# Finding the right pressure for the lattice parameter c of WMoO4 (Cm)

You wanted to know what pressure brings the lattice parameter c of WMoO4 (Cm) to 4.886 Å, give or take 0.001 Å. I ran PBE+D3(BJ) calculations in VASP to find out. The calculations can only be run at 0, 1, 2, 3 and 4 GPa.

The first run, at 0 GPa, gave 4.892 Å. So far the value had come out too high. As pressure usually shortens the lattice parameters, the sensible next step was 1 GPa, and that run gave 4.886 Å. That falls within the tolerance, so no further runs were needed.